### Searching crystals that contain tungsten for a chosen product of resistivity and mean free path

In this example, the question is which of 10 crystals that contain tungsten has a product of resistivity and mean free path of 10.325 ×10⁻¹⁶ Ω m², within 0.500 ×10⁻¹⁶ Ω m². We calculate the product of resistivity and mean free path for one candidate at a time, using PBEsol in VASP 6.6.1. The table below collects the Fermi velocity for all candidates, known from earlier calculations.

| candidate | structure | mean Fermi velocity (×10⁵ m/s) |
|---|---|---|
| ZrWC | P3m1 | 2.1 |
| TiWN | R3m | 4.0 |
| AgW2 | CdI2 type | 4.5 |
| ReW | CsCl type | 6.4 |
| AgW3 | R-3m | 4.8 |
| WSiGe2 | P-4m2 | 3.1 |
| TiAlCuW | F-43m | 2.2 |
| AlWMo | I4mm | 3.5 |
| TiWC | R3m | 2.7 |
| WMoN2 | Imm2 | 6.0 |

For crystals that contain tungsten, earlier results show a common pattern: when the Fermi velocity is higher, the product of resistivity and mean free path is mostly smaller. Let's use that to pick candidates.

1. We begin with AgW2. Its calculated product of resistivity and mean free path is 8.986 ×10⁻¹⁶ Ω m².
2. This is too low, so a crystal with a lower Fermi velocity is taken next: TiWN, with 4.0 ×10⁵ m/s. It gives 10.153 ×10⁻¹⁶ Ω m².

This crystal matches the target, which ends the search after two runs.